For TaNbC2 (P-6m2), the maximum zone-centre phonon frequency without LO shift depends on the pressure. The aim is to find the setting that gives 737.2 cm⁻¹ within a tolerance of 3.0 cm⁻¹, and PBE calculations in GPAW are used for this. Calculations can be carried out at the following settings only: 0, 5, 10 and 20 GPa.

At 0 GPa, the calculation yields 677.5 cm⁻¹.

At the first setting, which lies at one end of those available, the value is too low. It follows that the next candidate is 10 GPa. This run gives 709.8 cm⁻¹.

From a linear estimate based on the last two results, the target should be reached near 18.5 GPa. The run is therefore made at 20 GPa, the closest setting available, and 738.1 cm⁻¹ is obtained.

The target of 737.2 cm⁻¹ is thus met within the tolerance, and the search is complete after three runs.